### Finding the thickness of a film with (11-20) faces that gives Zn4SeS3 (P3m1) a set band gap

We calculate the band gap of Zn4SeS3 (P3m1) with HSE06 in VASP 6.6.1 at several values of the thickness of a film with (11-20) faces until it equals 3.732 eV within 0.040 eV. Each structure was first relaxed with r2SCAN. Runs can be made at 3.8, 5.7, 7.7 and 9.6 Å only.

The run at 3.8 Å comes out at 4.173 eV. With the extreme setting the value is too high, which leaves settings on one side only. 7.7 Å comes next and gives 3.656 eV. Bracketed by 3.8 Å and 7.7 Å, the target is sought at 5.7 Å, which gives 3.752 eV. This is within the tolerance of the target, so the search ends.